## Finding a crystal with a wanted volume per atom among crystals of space group R3m

Among 11 crystals of space group R3m, I looked for one with a volume per atom of 25.8 Å³, within 0.5 Å³, calculating the volume per atom with LDA in GPAW 26.7.0 for one candidate at a time. Each candidate's mean atomic mass, known in advance, is given below:

```
candidate  mean atomic mass (u)
HfSnO3                       69
HfSeS                        97
InBSbN                       65
TiSi4C5                      22
AlInSbN                      69
InCdBiTe                    141
WS2                          83
AlCuSeS                      50
BiAsTeSe2                   114
CdHgSeS                     106
CdZnS2                       60
```

Earlier results for crystals of space group R3m show that those with a higher mean atomic mass mostly have a larger volume per atom. I used this to guide the choice of candidates.

The first candidate was CdZnS2, for which the volume per atom came out as 21.0 Å³. The result being too low, the next candidate was WS2, which has a higher mean atomic mass (83 u). It gave 17.1 Å³. The result for WS2 moved away from the target, against the rule of thumb, so the mean atomic mass is evidently not all that counts. I continued the search nonetheless. As the value was too low, I moved to BiAsTeSe2, whose mean atomic mass of 114 u is higher. It gave 25.7 Å³. The search can stop here, as this crystal matches the target value, 25.8 Å³.